For GeO2 (rutile), we seek the pressure at which the minimum optical phonon frequency equals 145.39 cm⁻¹ within 2.00 cm⁻¹, using r2SCAN+D3(BJ)-ATM calculations in the unnamed code. For reference, the available settings are 0, 5, 10 and 15 GPa, and no others.

The search starts at 0 GPa, with a result of 165.13 cm⁻¹. A value above the target at the outermost setting leaves settings on one side only. The next, 10 GPa, yields 145.62 cm⁻¹. The result meets the target within the tolerance, which ends the search after two runs.